**Finding the pressure at which Sc6InN7 (R-3m) reaches a chosen mean nearest-neighbour distance**

This part asks at which pressure the mean nearest-neighbour distance of Sc6InN7 (R-3m) comes to 2.238 Å, with a tolerance of 0.001 Å. To answer this, calculations were run with PET-MAD-S 1.6 in UPET 0.3.1. It should be kept in mind that runs are possible only at 0, 2, 4 and 6 GPa.

The first run, at 0 GPa, gives 2.246 Å. The current result is too high. From physics it is known that pressure usually brings the atoms closer together. Following this, the next run used 4 GPa and gave 2.231 Å. From the last two runs, a straight line would reach the target near 2.1 GPa. Since the nearest available setting is 2 GPa, the next run uses it and gives 2.238 Å. This meets the target of 2.238 Å within the tolerance, and the search ends.